Using r2SCAN in the unnamed plane-wave code, candidates from 13 crystals that contain scandium are calculated one after another to find a band gap of 4.712 eV, within 0.200 eV.

Earlier calculations give the formation energy of each candidate, as listed below.

```
candidate        structure  formation energy (eV/atom)
ScInCdO4               R3m                       -2.31
ScBN2                  R3m                       -0.79
ScNbSiGeO8           I-4m2                       -2.83
Sc3Al3Ga2Ru          P-62m                       -0.74
ScGa2InS6             Imm2                       -1.03
ScAlGaN3              C2/c                       -1.20
Sc2Al4FeGe2         I4/mmm                       -0.53
Y2Sc2AlIn3N8            P2                       -1.07
YScTa2O8                P2                       -3.51
Sc3GaN4              P-43m                       -1.48
ScGaO3                 R3c                       -2.92
La3ScO               Pm-3m                       -1.23
ScPdSb        half-Heusler                       -1.15
```

Guiding the choice is a trend seen in earlier results for crystals that contain scandium, where a higher formation energy mostly goes with a smaller band gap.

Starting with La3ScO, the calculation gives 0.000 eV. Too low. Next comes YScTa2O8, whose formation energy is lower, at -3.51 eV/atom, and its result is 4.726 eV. Its value matches the target of 4.712 eV within the tolerance, so the search ends here.